### Finding a target maximum gap near the Fermi level among mercury-doped crystals

Search among 10 mercury-doped crystals for a maximum gap near the Fermi level of 1.3 eV, within 0.1 eV. Each maximum gap near the Fermi level is calculated separately, with LDA in CP2K 2026.2.

Earlier calculations give the distance to the site's neighbours of each candidate:

\begin{tabular}{lrrr}
\hline
candidate & crystal structure & defect & mean distance to neighbours (Å) \\
\hline
GaSe & R3m & Hg-doped, cell of 28 atoms & 2.6124 \\
Al2CdSe4 & I4\_1/amd & Hg-doped, cell of 28 atoms & 2.5924 \\
AlGaInP3 & P3m1 & Hg-doped, cell of 36 atoms & 2.4964 \\
AlInP2 & R3m & Hg-doped, cell of 28 atoms & 2.4851 \\
Al3GaP4 & P-43m & Hg-doped, cell of 32 atoms & 2.4884 \\
GaAlP2 & P-4m2 & Hg-doped, cell of 32 atoms & 2.4794 \\
ZnIn2Se4 & I-4 & Hg-doped, cell of 35 atoms & 2.6253 \\
AlAgTe2 & I-42d & Hg-doped, cell of 32 atoms & 2.7750 \\
GaAgTe2 & I-42d & Hg-doped, cell of 32 atoms & 2.7719 \\
ZnTe & P6\_422 & Hg-doped, cell of 24 atoms & 2.8008 \\
\hline
\end{tabular}

Earlier data on mercury-doped crystals help here. Those with a larger distance to the site's neighbours tend to have a smaller maximum gap near the Fermi level. So the distance to the site's neighbours points to the next candidate. The first candidate is Hg-doped AlAgTe2. Its maximum gap near the Fermi level comes out at 1.0 eV. The value falls short. The choice moves to a smaller distance to the site's neighbours: Hg-doped ZnIn2Se4, at 2.6253 Å. It gives 0.8 eV. For Hg-doped ZnIn2Se4 the value went the wrong way. The rule of thumb failed here. The distance to the site's neighbours is not the only factor. The search continues. Since the result is too low, the next candidate has a smaller distance to the site's neighbours. This is Hg-doped GaAlP2, with 2.4794 Å. Its result: 1.4 eV. This crystal matches the target 1.3 eV. The search stops after three runs.